The task is to find, among 11 crystals of two elements, one with an effective hole mass of 0.193 mₑ to within 0.010 mₑ. I run SCAN in VASP 6.6.1 for one candidate after another.

The table gives the minimum direct gap of each candidate, taken from earlier calculations.

```
candidate    structure  minimum direct gap (eV)
Si5Ge7              Pm                     0.71
Si5Sn            I-4m2                     0.49
PbTe         rock salt                     0.92
GaN        zinc blende                     2.03
ZnSe       zinc blende                     1.83
SrTe         rock salt                     2.88
PbSe         rock salt                     0.57
BP            wurtzite                     3.08
SiC        zinc blende                     5.07
SiSe2           P3_221                     2.17
AlAs       zinc blende                     2.54
```

Earlier results for crystals of two elements show that those with a larger minimum direct gap mostly have a larger effective hole mass. I use this to choose the next candidate.

I start with SiSe2, which gives 1.077 mₑ.

Too high, so I move to a smaller minimum direct gap and pick Si5Sn (0.49 eV). The result is 0.197 mₑ.

The result lies within the tolerance, so this crystal is the one sought.